For TaMo2N3 (P-6m2), which strain along [0001] under uniaxial stress gives a transverse strain of 0.529 %, within 0.050 %? Each run is a PBEsol calculation in the unnamed plane-wave code. Runs can be made only at -2, -1, +1 and +2 %. Settings in between cannot be run.

Start at -1 %. Result: 0.268 %. Because a crystal that is stretched in one direction usually shrinks across it and the current value is too low, the next setting to try is -2 %. This yields 0.540 %. This lies within the tolerance. The search ends.